I want to find, among 8 crystals that contain scandium, one with an effective hole mass of 0.39 mₑ within 0.04 mₑ. Each candidate is calculated separately with LDA in FLEUR MaX-R8.1. The geometries come from a prior relaxation with r2SCAN.

From earlier calculations, the candidates have the following band gaps.

\begin{tabular}{lrr}
\hline
candidate & structure & band gap (eV) \\
\hline
LaSc2AlO6 & P-3m1 & 2.971 \\
LaLuSc2O6 & P-3m1 & 3.000 \\
LiScRhSb & F-43m & 0.897 \\
Sc2AlIn3N6 & C2/m & 1.922 \\
ScAlO3 & cubic perovskite & 1.416 \\
ScInN2 & P-4m2 & 1.202 \\
Sc2TeS2 & Immm & 0.711 \\
Sc2AlN3 & C2/m & 0.359 \\
\hline
\end{tabular}

In earlier results for crystals that contain scandium, the effective hole mass is mostly larger when the band gap is larger. This tells me which candidate to try. I begin with Sc2TeS2 and get an effective hole mass of 0.26 mₑ. The result is below the target. Next I try LiScRhSb, whose band gap is larger (0.897 eV), and obtain 0.37 mₑ. That matches the target of 0.39 mₑ within the tolerance, so I stop here.